Cd5HgS6 (Pm): share of Cd replaced by Zn required for a specified lattice parameter a

Calculations with Stillinger-Weber in LAMMPS are used to find the share of Cd replaced by Zn at which Cd5HgS6 (Pm) has a lattice parameter a of 6.73 Å, within 0.02 Å. Calculations can be performed at 0, 20, 60, 80 and 100 % only.

The search starts at 60 %, where the result is 6.85 Å. Too high, but a single run cannot show which way to move. The second run, at 0 %, yields 7.15 Å. A straight line through the last two runs reaches the target at about 84 %. The nearest available setting is 80 %, which gives 6.78 Å. The linear estimate from the last two runs is about 91 %. The run at 100 %, the closest available setting, gives 6.74 Å. With this result inside the tolerance, the workflow finishes after four runs.